The question was which of 15 crystals that contain oxygen had a density of 2.5 g/cm³, within 0.1 g/cm³. We calculated the density one candidate at a time, with PBEsol in Quantum ESPRESSO. The table below lists the known mean atomic mass of each candidate.

```
candidate,mean atomic mass (u)
Al2InCuO4 (P-6m2),37.0
VFeO4 (Cmmm),28.5
AlRu2O4 (spinel),41.9
Li2WSnO6 (P4/m),41.2
TiSiSn2O8 (I-4m2),36.8
LaSc2AlO6 (P-3m1),35.2
YCrO4 (I4_1/a),34.1
Si3GeO8 (P2/m),23.7
GaCuO2 (Cmmm),41.3
AlGaCu2O4 (P2/m),36.0
LiMn2O4 (spinel),25.8
Al2CuO4 (Imma),25.9
RbAuO2 (Cmcm),78.6
Al2O3 (Cmc2_1),20.4
MgScNO (P4/mmm),24.8
```

Among crystals that contain oxygen, a higher mean atomic mass had mostly gone with a higher density in earlier results. We used this to choose.

1. A first calculation on LaSc2AlO6 gave a density of 4.5 g/cm³.
2. This was too high. We picked Al2O3, with a lower mean atomic mass of 20.4 u. The result was 2.5 g/cm³.

That was within the tolerance, so this crystal was the one sought. No more crystals were tried.